I looked among 10 point defects in crystals that contain aluminium for a defect formation energy of 1.779 eV, within 0.300 eV. The defect formation energy was calculated for one candidate after another, with PET-OMat-S in UPET 0.3.1. Values of the maximum shift of a host atom from earlier calculations are available for all candidates. They are listed here.

| candidate | crystal structure | defect | max. shift of a host atom (Å) |
|---|---|---|---|
| YScAl2N4 | P2/m | Sc-on-Al antisite (site 2 of 2), cell of 32 atoms | 0.08 |
| ZnAlInO4 | R3m | Zn vacancy, cell of 48 atoms | 0.18 |
| Sc5Al3N8 | Cmm2 | Sc-on-Al antisite (site 1 of 2), cell of 32 atoms | 0.08 |
| Li2AlGaTe4 | I-4 | Al vacancy, cell of 31 atoms | 2.98 |
| AlB2Sb2As | P3m1 | Al vacancy, cell of 23 atoms | 0.26 |
| AlGa2SbAs2 | Cm | As-on-Al antisite (site 1 of 2), cell of 36 atoms | 0.16 |
| Al2CoRh | P4/mmm | Co vacancy, cell of 31 atoms | 0.05 |
| AlGa2As3 | I-4m2 | Cu interstitial, +1% biaxial strain in the (001) plane, cell of 31 atoms | 0.10 |
| Al2GaInN4 | Pm | Al vacancy (site 2 of 2), cell of 31 atoms | 0.37 |
| Al4CoNiRu2 | R-3m | Co vacancy, cell of 31 atoms | 0.05 |

Among point defects in crystals that contain aluminium, earlier results show that those with a larger maximum shift of a host atom mostly have a higher defect formation energy. I used this to guide the choice.

A first run for the Cu interstitial in AlGa2As3 gives 1.374 eV. Too low, so I looked for a larger maximum shift of a host atom and took the Al vacancy in AlB2Sb2As (0.26 Å). The result is 2.258 eV. Since the result is too high, the next candidate has a smaller maximum shift of a host atom. I chose the As-on-Al antisite in AlGa2SbAs2 (0.16 Å), which gives 1.803 eV. This crystal meets the target of 1.779 eV, and I ended the search here.